Target: a density of 3.93 g/cm³ for Ca2SiO4 (I4/mmm), within 0.01 g/cm³, reached by adjusting the biaxial strain in the (100) plane. Method: PBEsol, in the unnamed code. Calculations are available only at the following settings: -1, 0, +1 and +2 %.

The first run, at +2 %, gives 3.79 g/cm³. So far the result is too low. It is known that stretching a crystal usually lowers its density. The search therefore continues with 0 %, and the calculation returns 3.89 g/cm³. The last two runs, joined by a straight line, point to roughly -0.8 %. The closest setting that can be used is -1 %, and it yields 3.94 g/cm³. The result lies close enough to the target of 3.93 g/cm³, and the search stops after three runs.